Which of the 12 crystals of space group P3m1 reaches a minimum direct gap of 5.3 eV, within 0.2 eV? To answer this, revTPSS calculations in VASP are run for one candidate at a time. Structures used here come from an earlier relaxation with PBEsol.

Already known for all candidates, the mean atomic mass is listed below.

```
candidate  mean atomic mass (u)
SiPbC2                    64.83
MgZnO2                    30.42
SiGe3                     61.49
SiSnC2                    42.70
MgSiN2                    20.10
NaAsTeSe                  76.12
NaPTeSe                   65.13
MgCdTe2                   97.98
Si3CO8                    18.69
MgCdSe2                   73.66
TiSi3O8                   21.68
HfSiC2                    57.65
```

The choice draws on earlier results for crystals of space group P3m1: those with a higher mean atomic mass mostly show a smaller minimum direct gap.

The search opens with SiPbC2, which gives 0.3 eV. Since the result is below the target, the next candidate has a lower mean atomic mass. The choice is Si3CO8 (18.69 u), which gives 5.3 eV. This crystal is the one the search was looking for, found after two runs.